# Which biaxial strain in the (010) plane gives Ti4CN3 (C2/m) the wanted volume per atom

I looked for the biaxial strain in the (010) plane at which the volume per atom of Ti4CN3 (C2/m) comes to 9.786 Å³, within 0.030 Å³, using MACE-MPA-0 in MACE 0.3.16. The setup allows runs at -2, -1, 0, +1 and +2 % and at no other settings.

Starting at 0 % gives 9.639 Å³.

The value so far is too low. Since stretching a crystal usually gives it more volume, the next run was +2 %, which gave 9.923 Å³.

A straight line through the last two runs reaches the target at about +1.0 %. The nearest available setting is +1 %, which gives 9.780 Å³.

The result is within the tolerance. The search is finished after three runs.